### Notes on strain along [110] under uniaxial stress and the target uniaxial stress of Ba2YTaO6 (Fm-3m)

Target: a uniaxial stress of -1.740 GPa for Ba2YTaO6 (Fm-3m), within 0.400 GPa. To get there, the strain along [110] under uniaxial stress is changed and each run is calculated in UPET with PET-OMat-S. The available settings are -2, -1, +1 and +2 %, and no others can be run.

At +1 % the result is 1.873 GPa. Current value too high. As more stretching needs more tensile stress, -2 % is the setting to try now. It gives -3.903 GPa. Straight-line estimate: -0.9 %. The run at -1 %, nearest to it, yields -1.911 GPa. This meets the target of -1.740 GPa. Search ends.